The question for GaRu (CsCl type) is at which pressure its change in volume per atom reaches -2.7 %, within 0.1 %. We answer it with PBE calculations in CP2K. Keep in mind that the calculations can only be done at 1.5, 3, 4.5 and 6 GPa.

Our first run is at 3 GPa. It comes out at -1.4 %. That is too high, and one run does not show which way to move, so the second run goes at 1.5 GPa. It gives -0.7 %.

The straight line through the two most recent runs hits the target around 5.8 GPa. At 6 GPa, the nearest available setting, we get -2.7 %. That is inside the tolerance, so the search stops here after three runs.

The runs described above are gathered in the following table, listed in the order they were run.

```
pressure (GPa)  change in volume (%)
3                               -1.4
1.5                             -0.7
6                               -2.7
```